## Control of band gap in Ge4Se3S (Pm) by strain along [010] under uniaxial stress

The aim is to find the strain along [010] under uniaxial stress at which Ge4Se3S (Pm) has a band gap of 1.01 eV, within 0.01 eV. The band gap is calculated with r2SCAN+rVV10 in VASP. The available settings are limited to -2, -1, 0, +1 and +2 %.

At 0 %, the first run yields 1.12 eV. This lies above the target, and the direction is not yet known. The second run, at -2 %, gives 1.01 eV. The target value 1.01 eV is reached within the tolerance, which ends the search.